# Search of crystals that contain oxygen for a set value of density

The aim is to find which of 9 crystals that contain oxygen has a density of 4.084 g/cm³, to within 0.200 g/cm³. The density is calculated with PET-OMat-S in UPET 0.3.1, one candidate at a time. The search is guided by the mean atomic mass, known for all candidates and given below.

```
candidate          mean atomic mass (u)
TiO (P-62m)                        31.9
ZrHf2MoO8 (P2)                     56.0
ZnPt3O6 (Cmmm)                     74.7
TaBiO4 (P-4m2)                     75.7
Li2O (Pn-3m)                       10.0
AlGaIn2O6 (P-6m2)                  42.2
SiO2 (Pbca)                        20.0
AlGaAg2O4 (P-6m2)                  47.1
FeTeO4 (Cmmm)                      41.2
```

The choice is guided by earlier results for crystals that contain oxygen: within that group, those with a higher mean atomic mass mostly show a higher density.

For FeTeO4, the first candidate, the density comes out at 5.696 g/cm³. This is too high, so the next candidate has a lower mean atomic mass: TiO, with 31.9 u. It gives 5.051 g/cm³. A linear estimate based on the last two results puts the required mean atomic mass at about 18.0 u. The nearest candidate left is SiO2, with 20.0 u, and the calculation gives 4.008 g/cm³. This is the crystal sought, as its value is close enough to 4.084 g/cm³.